## Biaxial strain in the (001) plane as a control on the minimum direct gap of LaYAl2O6 (Imm2)

Calculations with PBE in FLEUR MaX-R8.1 are used to determine the biaxial strain in the (001) plane at which LaYAl2O6 (Imm2) has a minimum direct gap of 4.200 eV, to within 0.007 eV. No settings other than 0, +0.5, +1 and +1.5 % were considered in the runs.

A first calculation at 0 % gives a value of 4.181 eV. Starting from an end setting, the search obtained a value below the target, so only settings on the opposite side remain under consideration. Of these, +0.5 % is taken next and gives 4.217 eV. Between the adjacent settings 0 % and +0.5 %, the results enclose the target of 4.200 eV, but each lies outside the tolerance, so no setting qualifies. The closest result, 4.217 eV, comes from +0.5 %. A linear estimate puts the crossing at about +0.26 %.